Here the task is to tune the share of Ti replaced by Hf until the density of Ba2SrTi3O9 (Cmmm) is 6.41 g/cm³, within 0.10 g/cm³. The runs are done with PBE in VASP. Keep in mind that runs exist for 0, 33.3, 66.7 and 100 % only.

The calculation at 0 % comes out at 5.64 g/cm³.

With 66.7 %, the next run gives 7.23 g/cm³. This is the only direction left, because the first run used the last setting at one end of the range and its value was too low.

A straight line through the last two runs reaches the target at about 32 %. The nearest available setting is 33.3 %, which gives 6.46 g/cm³.

We are within the tolerance now, so the search stops here after three runs.